Using LAMMPS with rigid-ion Morse, runs at several values of the biaxial strain in the (001) plane are made until the mean nearest-neighbour distance of Si2SnO6 (C222) is within 0.001 Å of 1.632 Å. Runs are available only at the following settings: -2.4, -1.2, 0, +1.2 and +2.4 %.

At 0 %, the starting point, the result is 1.637 Å. Going to -2.4 % is the natural next step, because the value is too high and stretching a crystal usually moves its atoms apart. The run at -2.4 % gives 1.632 Å. That is within the tolerance, so the search ends here.